### Finding the strain along [001] under uniaxial stress that gives NiSi (Pmmn) a desired maximum zone-centre phonon frequency without LO shift

At which strain along [001] under uniaxial stress does the maximum zone-centre phonon frequency without LO shift of NiSi (Pmmn) come to 482.2 cm⁻¹, within a tolerance of 6.0 cm⁻¹? To answer this, a series of PBEsol calculations was run in VASP 6.6.1. Calculations are available only at -4.5, -3, -1.5 and 0 %, so the answer can be given only in terms of these settings.

The first run, at -1.5 %, gives 441.0 cm⁻¹.

This is too low, and a single run does not show in which direction the setting should move, so a second run is made at -3 %, giving 467.1 cm⁻¹.

The last two runs, joined by a straight line, suggest that the target lies at about -3.9 %. The next run therefore uses -4.5 %, the nearest setting available, and gives 495.9 cm⁻¹.

Since the target of 482.2 cm⁻¹ falls between the results at -4.5 % and -3 %, two adjacent settings, and neither is within the tolerance, the search concludes without a match. The nearer of the two is -4.5 %, which gave 495.9 cm⁻¹, and a linear interpolation suggests that the target would be reached near -3.8 %.